**The mean nearest-neighbour distance of MoP (WC type) as a function of pressure**

The target is a mean nearest-neighbour distance of 2.427 Å for MoP (WC type), within 0.001 Å. We calculate with AM05 in VASP to locate the pressure that gives it. Runs are available at 0, 2, 4 and 6 GPa and at no other setting.

The first run, at 0 GPa, gives 2.433 Å.
The value so far is too high. Since pressure usually brings the atoms closer together, the search moves to 4 GPa, which gives 2.421 Å.
From the last two runs, a linear estimate puts the target at about 2.0 GPa. The run at 2 GPa, the nearest available setting, returns 2.427 Å.
With this the search reaches 2.427 Å within the tolerance and stops.